## Value of the pressure for a chosen band gap in K2S (antifluorite)

The band gap of K2S (antifluorite) should reach 2.34 eV, within 0.02 eV. The pressure needed for this is found from LDA calculations in FLEUR. The crystal structures were relaxed with PBEsol beforehand. Calculations are available only at the following settings: 0, 1.5, 3 and 6 GPa.

The first run, at 6 GPa, gives 2.64 eV. Because the first setting lay at the limit of the range and the value came out too high, only one side is left to search. The run at 3 GPa gives 2.46 eV.

Drawing a straight line through the last two results puts the target near 1.0 GPa. At 1.5 GPa, the nearest setting, the value is 2.34 eV. This is within the tolerance, which ends the search after three runs.